The share of Ni replaced by Co is varied until the calculated lattice parameter c of Mg2Ni (P6_222) comes within 0.0090 Å of 13.3650 Å. All runs use MACE-MPA-0 in MACE 0.3.16. The setting can take only the values 0, 33.3, 50, 83.3 and 100 %, and no others are available for calculation.

At 83.3 %, the first run yields 13.5223 Å. With the value too high and the trend unknown, the next run is placed at 33.3 %, giving 13.4067 Å. The straight line through the two most recent points crosses the target at about 15 %. A run at 0 %, the nearest available setting, gives 13.3679 Å. This satisfies the tolerance. In total the search comprised three runs.